**Selection of a crystal from crystals of space group Cmmm that contain aluminium by its Fermi velocity**

The question is which of 8 crystals of space group Cmmm that contain aluminium has a Fermi velocity of 5.65 ×10⁵ m/s, within 0.10 ×10⁵ m/s. The Fermi velocity is calculated with LDA in FLEUR MaX-R8.1, one candidate at a time. The geometries come from a prior relaxation with PBE.

The following table gives each candidate with its mean atomic mass, known beforehand.

| candidate | mean atomic mass (u) |
|---|---|
| AlCu2Pt | 87.3 |
| AlCu2Ir | 86.6 |
| Sc2AlGa | 46.7 |
| TaAl | 104.0 |
| AlNiCu2 | 53.2 |
| Ta2AlGa | 114.7 |
| AlCoCu2 | 53.3 |
| Ti2AlGa | 48.1 |

Earlier results for crystals of space group Cmmm that contain aluminium show a trend. Those with a higher mean atomic mass mostly have a higher Fermi velocity. This guides the choice of candidates.

Run 1: Sc2AlGa. Result: 3.10 ×10⁵ m/s.

Too low. The next pick is TaAl, whose mean atomic mass is higher, at 104.0 u. It gives 5.61 ×10⁵ m/s.

The condition is fulfilled by this crystal. No further candidates are examined.